Problem: among 12 crystals of space group I-4m2, find one with a shear modulus within 3.00 GPa of 37.19 GPa. Method: PET-OMat-S, in UPET 0.3.1, calculating one candidate after another. From earlier calculations we already know the volume per atom of every candidate. These values are collected in the following table.

```
candidate,volume per atom (Å³)
LaCoAgSi2,18.0
FeCo2Ni,11.0
Cd2HgSe2S,28.9
Mn3SeS2,23.7
Al2TlP3,23.0
In2AgAsSe2,29.2
Ga2InSbN2,18.4
Mg5TeSe2S2,26.7
CeFeRuP2,15.4
Al2GaP3,20.9
Hf2TiSiO8,11.7
AlGa2Sb2P,26.9
```

Among crystals of space group I-4m2, a larger volume per atom mostly goes with a lower shear modulus, according to earlier results. This helps us choose the next candidate.

A calculation for AlGa2Sb2P comes first and yields 32.44 GPa.

We are below the target, so we move to Mg5TeSe2S2, with a smaller volume per atom of 26.7 Å³. Its result is 15.45 GPa.

This goes against our rule of thumb: Mg5TeSe2S2 lies further from the target. Clearly the volume per atom does not decide everything, and the search goes on. Since the value is too low, we look for a smaller volume per atom. Al2GaP3, at 20.9 Å³, gives 48.15 GPa.

The linear estimate from the last two results is a volume per atom of about 22.8 Å³. We take Al2TlP3, whose volume per atom of 23.0 Å³ is nearest, and obtain 37.30 GPa.

The result fits the target of 37.19 GPa, so this is the crystal we wanted. In all, the search took four runs.